Using MACE-MPA-0 in MACE, I calculated the Young's modulus for one candidate at a time, to find which of 11 crystals that contain strontium reaches 68 GPa within 7 GPa. The table below lists the formation energy of each candidate, as known from earlier calculations.

```
candidate           formation energy (eV/atom)
Sr2TiPbO6 (P4/mmm)                      -2.491
Sr2ZrHfO6 (P2_1/c)                      -3.481
BaSrCuO3 (Pmmn)                         -2.137
SrO (zinc blende)                       -2.720
Sr4BiSb (Cmcm)                          -0.793
Sr3ZnO (Pm-3m)                          -1.144
Sr2HfPbO6 (C2/m)                        -2.710
BaSrZrRuO6 (Pmmm)                       -2.630
Sr8Sb4H2O (I4/mmm)                      -1.235
Sr2NbGaO6 (P4/mmm)                      -2.773
SrHfO3 (P4/mbm)                         -3.545
```

The search was guided by a trend seen in earlier results for crystals that contain strontium, namely that a higher formation energy mostly comes with a lower Young's modulus. I began with SrHfO3, whose Young's modulus came out as 242 GPa. The result being too high, the next candidate was Sr8Sb4H2O, which has a higher formation energy (-1.235 eV/atom). It gave 66 GPa. The search can stop here, as this crystal matches the target value, 68 GPa.